Searching films that contain gallium for a target ionisation energy

The task is to find, among 15 films that contain gallium, one with an ionisation energy of 6.111 eV within 0.050 eV. Candidates are calculated one after another using HSE06@PBE in GPAW 26.7.0. Structural relaxation was done beforehand, with PBEsol.

For each candidate the band gap is known from earlier work, and the values are shown below.

```
candidate	crystal structure	film	band gap (eV)
AlGa2AsP2(11-20)	P3m1	3.9 Å	2.57
Al4GaP5(100)	I-4	17.3 Å	1.53
GaInP2(11-20)	P3m1	6.0 Å	1.72
AlGa2InS6(010)	Cm	7.4 Å	1.75
AlGaIn2P4(010)	Cm	8.0 Å	2.40
AlGaSbP(11-20)	R3m	4.1 Å	2.31
GaIn4P5(100)	Imm2	4.1 Å	2.38
NbGaO4(010)	Cmmm	13.4 Å	3.85
Ga2InAsP2(010)	Imm2	18.0 Å	1.20
GaInAsP(010)	Pm	14.2 Å	1.60
Ga2S3(010)	Cc	12.8 Å	2.76
AlGa2P3(100)	Imm2	3.9 Å	2.79
GaAlAs2(110)	Pmn2_1	3.6 Å	0.70
Al2GaAsP2(11-20)	P3m1	3.9 Å	2.73
GaBN2(11-20)	R3m	8.6 Å	3.37
```

Previous work on films that contain gallium shows that a larger band gap mostly comes with a higher ionisation energy, which gives us a sensible order in which to try the candidates. For NbGaO4(010), the first candidate, the calculated ionisation energy is 8.429 eV. The result is above the target, so we move to a crystal with a smaller band gap. We choose Ga2InAsP2(010) (1.20 eV), which gives 5.383 eV. A straight line through the last two results puts the target at a band gap of about 1.83 eV. Of the remaining candidates, AlGa2InS6(010) comes nearest (1.75 eV), and it gives 6.092 eV. That is within the tolerance, so the search ends here after three runs.